Which of the 9 crystals of three elements has a volume per atom of 18.0 Å³? A result within 0.4 Å³ is accepted, and the volume per atom is obtained for each candidate separately from PBE calculations in VASP. Values of mean atomic mass, already available for all candidates, are listed here.

```
candidate         structure  mean atomic mass (u)
Y2SiO                 P-4m2                    55
CsWS3      cubic perovskite                    83
Zn2Si3N3              P-62m                    32
SrRhB3                 Cmmm                    45
SmZn3I2                Cmmm                   100
Sc2ZrAs3             P6/mmm                    68
Mg3Sn2N2              P-62m                    48
InCuO              P6_3/mmc                    65
Zn4S3O                P-4m2                    47
```

The selection is guided by earlier results for crystals of three elements, in which a higher mean atomic mass mostly accompanies a larger volume per atom.

For Sc2ZrAs3, taken first, the volume per atom comes out as 21.5 Å³. This is too high, so a crystal with a lower mean atomic mass is taken next: Y2SiO, whose mean atomic mass is 55 u. It gives 20.8 Å³. Since the result exceeds the target, the next candidate should have a lower mean atomic mass. Zn4S3O is chosen (47 u), and 17.9 Å³ is obtained. The crystal sought has thus been found, after three runs.